# Which share of Zr replaced by Nb gives ZrN (rock salt) the wanted density

The task for ZrN (rock salt) is to find the share of Zr replaced by Nb that brings its density to 7.2 g/cm³, within 0.1 g/cm³, using PET-MAD-S 1.6 calculations in UPET 0.3.1. We can run at 0, 25, 50, 75 and 100 %, with nothing in between.

First run at 75 %: 7.9 g/cm³. Above target so far. To find out which way to go, the next run is at 100 % and gives 8.2 g/cm³. Drawing a straight line through the two latest results puts the target at about 17 %, so 25 % is used as the nearest available setting. Result: 7.4 g/cm³. Fitting a straight line to the last pair of runs points to about 6 %. At 0 %, the nearest setting on offer, the result is 7.2 g/cm³. Close enough to 7.2 g/cm³. Done after four runs.